The task: among 10 crystals that contain hafnium, find one whose formation energy is −1.0585 eV/atom, within 0.0300 eV/atom. We run PBEsol in VASP for one crystal at a time. The mean atomic mass is already known for every candidate. Here it is:

\begin{tabular}{lrr}
\hline
candidate & structure & mean atomic mass (u) \\
\hline
HfFeIr6 & Fm-3m & 173 \\
Hf3CrMo2N6 & P3m1 & 72 \\
HfTi2VS8 & P2/m & 48 \\
HfNb5N6 & R32 & 61 \\
HfTiMoN3 & P3m1 & 61 \\
SrHfRu4Si4 & C2/m & 78 \\
ZrHf3O8 & P2\_1 & 63 \\
Hf2TiNb2C5 & I4mm & 65 \\
HfTaNbN3 & Amm2 & 82 \\
HfAlPd2 & I4/mmm & 105 \\
\hline
\end{tabular}

To choose, we use what earlier results show for crystals that contain hafnium. Those with a higher mean atomic mass mostly have a higher formation energy as well.

We begin with HfTi2VS8 and get −1.1753 eV/atom.

The result is too low. We move to a higher mean atomic mass and take HfNb5N6 (61 u). It gives −1.4554 eV/atom.

This is further from the target than before, even though HfNb5N6 was chosen by the rule of thumb. Clearly the mean atomic mass is not the only thing that matters. We keep going. We are below the target. So we look for a higher mean atomic mass. SrHfRu4Si4, at 78 u, gives −0.6737 eV/atom.

Using a straight line through the last two results, we aim for a mean atomic mass near 70 u. The best match left is Hf3CrMo2N6, at 72 u. It gives −1.0411 eV/atom.

The search is over after four runs: this crystal is the one we were looking for.